The task is to find, among 10 crystals that contain calcium, a crystal whose effective hole mass is 1.66 mₑ within 0.10 mₑ. Each candidate is calculated in turn with PBEsol, using CP2K 2026.2. The geometries are those obtained by relaxing each crystal with r2SCAN.

Earlier calculations give the minimum direct gap of each candidate:

| candidate | structure | minimum direct gap (eV) |
|---|---|---|
| CaZnC2O6 | R-3 | 4.924 |
| CaAg2O2 | I4_1/amd | 1.208 |
| CaTeO4 | Cmcm | 2.809 |
| Ca2ScNbO6 | P4/mmm | 1.408 |
| SrCaZr2O6 | I-42m | 3.729 |
| BaSrCa2Sb2O | I4mm | 0.533 |
| SrCaPt2O6 | P-6m2 | 1.843 |
| Ca3HfTiO7 | I4mm | 2.125 |
| CaBiAsO6 | P312 | 2.110 |
| CaCdC2O6 | R-3 | 4.288 |

The choice of candidate rests on a trend from earlier results for crystals that contain calcium. Those with a larger minimum direct gap mostly show a larger effective hole mass. The calculation for CaTeO4, the first candidate, gives 2.83 mₑ. This is too high, so the next candidate has a smaller minimum direct gap: CaAg2O2, at 1.208 eV. It gives 0.45 mₑ. Joining the last two results by a straight line gives a minimum direct gap of about 2.022 eV. Among those left, CaBiAsO6, at 2.110 eV, is nearest. Its result is 3.64 mₑ. The linear estimate from the last two results places the target near a minimum direct gap of 1.550 eV. The closest candidate left is Ca2ScNbO6 (1.408 eV), which yields 1.34 mₑ. From a straight line through the two latest results, the target lies at a minimum direct gap of roughly 1.506 eV. We take SrCaPt2O6, with 1.843 eV, and obtain 1.66 mₑ. This is the crystal sought. It was found after five runs.